### Search over biaxial strain in the (001) plane for a chosen strain normal to the plane in NiF2 (rutile)

For NiF2 (rutile), the biaxial strain in the (001) plane giving a strain normal to the plane of -1.72 % within 0.20 % is sought by calculation (PBE+U, VASP). Settings that can be run are limited to -2.4, -1.2, +1.2 and +2.4 %.

Run 1, at +1.2 %, gives -0.90 %. Value too high at this point. Because a crystal that is stretched in a plane usually gets thinner across it, the correction points toward +2.4 %. Run at +2.4 %: -1.72 %. That meets the target -1.72 % within tolerance. Search stopped after two runs.